**Target mean nearest-neighbour distance of TaNb2VO10 (Pm): scan over strain along [010] under uniaxial stress**

We searched for the strain along [010] under uniaxial stress that brought the mean nearest-neighbour distance of TaNb2VO10 (Pm) to 1.835 Å, within 0.001 Å, using PBE calculations in VASP. Calculations were possible only at -2.4, -1.2, 0, +1.2 and +2.4 %, so the search was restricted to these settings.

A first run was made at -1.2 %. It gave 1.827 Å. The value at that point was too low. Since stretching a crystal usually moves its atoms apart, the next run used 0 %, which gave 1.831 Å. A linear estimate from the last two runs put the target at about +1.2 %, so we ran at +1.2 %, the closest setting available. It gave 1.835 Å. This was close enough to the target, and we stopped the search at that point.